At which share of S replaced by Te does the lattice parameter b of Mo2SeS3 (single layer) reach 5.5211 Å, within 0.0200 Å? We answered this with calculations using Stillinger-Weber in LAMMPS 22 Jul 2025. The available runs are restricted to 0, 16.7, 66.7, 83.3 and 100 %, and intermediate settings were not computed.

The first run, at 0 %, gives 5.4866 Å.
With the first run at an extreme setting giving too low a value, there was only one way to go, and 66.7 % was run next, giving 5.8700 Å.
Between 0 % and 66.7 % the value passes the target, so 16.7 % is chosen next. The result is 5.5813 Å.
None of the available settings gives a result within the tolerance of the target. The target, 5.5211 Å, sits between the results at the adjacent settings 0 % and 16.7 %. The closer one is 0 %, at 5.4866 Å, and linear interpolation places the target at roughly 6 %.